Finding the biaxial strain in the (100) plane that gives TiO2 (P4_2/mnm) a set mean nearest-neighbour distance

Goal: a mean nearest-neighbour distance of 1.9213 Å ± 0.0020 Å for TiO2 (P4_2/mnm), by varying the biaxial strain in the (100) plane. Calculations: PET-OMAD-S, UPET. The available settings are -2.4, -1.2, 0, +1.2 and +2.4 %, and no others.

A first run at +2.4 % yields 1.9638 Å. So far the value is too high, and stretching a crystal usually moves its atoms apart. This points to 0 %, giving 1.9417 Å. A linear estimate puts the target at about -2.2 %, so -2.4 % is next and gives 1.9223 Å. This matches 1.9213 Å within the tolerance. The search ends after three runs.